**Tuning the volume per atom of WMoSeS3 (P3m1) by biaxial strain in the (0001) plane**

Problem: for WMoSeS3 (P3m1), which biaxial strain in the (0001) plane brings the volume per atom to 17.57 Å³ within 0.03 Å³? Each trial is a PBE+D3(BJ) calculation in the unnamed code. We may compute the crystal at -1.5, -1, -0.5 and 0 % and at no other setting.

Start at −1 %: the result is 17.64 Å³. Because stretching a crystal usually gives it more volume, a result that is too high calls for −1.5 % next. It gives 17.49 Å³. No setting meets the tolerance. The target 17.57 Å³ lies between the results for the neighbours −1.5 % and −1 %, but neither is close enough. The nearer is −1 %, with 17.64 Å³, and a straight line between the two reaches 17.57 Å³ at about −1.23 %.